Which of 13 crystals of space group Imma that contain nitrogen has a band gap of 1.83 eV, within 0.07 eV? The band gap is calculated for one candidate at a time with PBE in VASP 6.6.1.

Earlier calculations give the mean nearest-neighbour distance of every candidate, as set out in the following table.

```
candidate  mean nearest-neighbour distance (Å)
Zr3NbN4                                 2.2527
Ge2SnN4                                 1.9824
TiMoN                                   2.0452
Sc3GaN4                                 2.1780
Hf2SnN4                                 2.1121
ZrNbN2                                  2.2569
MnMoN                                   1.9882
Sc2AlInN4                               2.1834
Si2GeN4                                 1.8379
TiNbN2                                  2.1538
Zr3TiN2                                 2.1913
Ge2SiN4                                 1.9125
Zr2SnN4                                 2.1289
```

Within crystals of space group Imma that contain nitrogen, earlier work shows that a smaller band gap is mostly found together with a larger mean nearest-neighbour distance, and candidates are chosen accordingly.

The first calculation, for TiNbN2, yields 0.00 eV.

The result falls short of the target. The next candidate is therefore Si2GeN4, whose mean nearest-neighbour distance is smaller at 1.8379 Å, and it yields 1.85 eV.

That result is within the tolerance, and this crystal is therefore the one sought.